Finding a target surface energy among films that contain tellurium

13 films that contain tellurium. Looking for a surface energy of 0.15 J/m² (within 0.01 J/m²). One calculation per candidate, PBE in GPAW.

Mean nearest-neighbour distance of the candidates, from earlier calculations:

| candidate | crystal structure | film | mean nearest-neighbour distance (Å) |
|---|---|---|---|
| TiSnTe4(110) | Imma | 5.7 Å | 2.7194 |
| Bi2TeO2(101) | I4/mmm | 7.7 Å | 2.3630 |
| ZnCdTe2(11-20) | R3m | 6.8 Å | 2.6785 |
| BeTe(10-10) | wurtzite | 13.8 Å | 2.4067 |
| GeSn2Te2Se(11-20) | P3m1 | 8.7 Å | 2.8007 |
| ReTeS(001) | F-43m | 10.2 Å | 2.4718 |
| SnPbTeSe(11-20) | R3m | 8.9 Å | 2.8668 |
| In2TeS(100) | Pmn2_1 | 4.3 Å | 2.5921 |
| Pb2TeSe(11-20) | R-3m | 9.0 Å | 2.9330 |
| NaBiTe2(11-20) | R-3m | 9.0 Å | 2.9866 |
| Zn2BeTeS2(010) | Imm2 | 7.8 Å | 2.2827 |
| PbTe(001) | rock salt | 19.7 Å | 3.1198 |
| CdTe(11-20) | wurtzite | 11.7 Å | 2.8118 |

Earlier results on films that contain tellurium: as the mean nearest-neighbour distance rises, the surface energy mostly falls. A larger mean nearest-neighbour distance usually means a lower surface energy. This guides which candidate to try.

1. Run 1 is Bi2TeO2(101). Its surface energy comes out at 0.34 J/m².
2. Too high. Next comes GeSn2Te2Se(11-20), whose mean nearest-neighbour distance is larger at 2.8007 Å. Its result is 0.19 J/m².
3. Linear estimate for mean nearest-neighbour distance: 2.9174 Å. Pb2TeSe(11-20) is closest among those left, with 2.9330 Å. Value 0.23 J/m².
4. Pb2TeSe(11-20) moved away from the target, against the rule of thumb. So mean nearest-neighbour distance is not all that counts. Search continues. Over target, so larger mean nearest-neighbour distance next. Candidate PbTe(001), mean nearest-neighbour distance 3.1198 Å. Result: 0.15 J/m².

That matches the target of 0.15 J/m². This is the crystal we looked for.